Which of 9 crystals that contain aluminium has a minimum direct gap of 2.15 eV within 0.20 eV? Candidates calculated in turn with r2SCAN using VASP. Structures relaxed beforehand with PBEsol.

Listed below: candidates and mean atomic mass (known beforehand).

```
candidate	mean atomic mass (u)
Sc3Al2InN6 (P3m1)	32.31
AlB2N3 (Cmc2_1)	15.10
TaAlO4 (Cmc2_1)	45.32
LaScAl2O6 (Fm-3m)	33.38
LuYAl2O6 (R32)	41.38
AlPO4 (P2_1)	20.33
Al2Ga2SbAs3 (Fmm2)	67.49
Al4AsP3 (Cm)	34.47
YAlIn2N4 (P3m1)	50.19
```

For crystals that contain aluminium, earlier results give a trend: where the mean atomic mass is higher, the minimum direct gap is mostly smaller. The choice of candidates follows this.

Sc3Al2InN6 first. Result 2.49 eV.

Above target, so higher mean atomic mass next: Al4AsP3, mean atomic mass 34.47 u, gives 2.05 eV.

This is the crystal sought. Search closed.